Among 13 crystals that contain oxygen, the aim is one with a density of 6.034 g/cm³, within 0.200 g/cm³. Candidates are calculated one after another with PBE in the unnamed plane-wave code.

The table gives the known mean atomic mass of each candidate.

| candidate | structure | mean atomic mass (u) |
|---|---|---|
| SiO2 | P6_3/mmc | 20.03 |
| Ca2Ta3O | P4mm | 106.50 |
| BaTiO3 | cubic perovskite | 46.64 |
| NiO | NiAs type | 37.35 |
| Zn3O4 | P6/mmm | 37.16 |
| HfSi3O8 | P-4m2 | 32.56 |
| CoO | zinc blende | 37.47 |
| Cu3O2 | R-3m | 44.53 |
| MnO | I4mm | 35.47 |
| SnPbO2 | P4mm | 89.48 |
| ScHf2O2 | P6_3/mmc | 86.79 |
| InCuO | P4/mmm | 64.79 |
| CdO5 | P-6m2 | 32.07 |

The choice of candidates rests on earlier results for crystals that contain oxygen: those with a higher mean atomic mass mostly have a higher density. Cu3O2 comes first. The calculation gives 5.534 g/cm³. The value is too low, so a higher mean atomic mass is needed. InCuO, at 64.79 u, gives 6.047 g/cm³. So this crystal is the one that was wanted, and no further candidates need to be checked.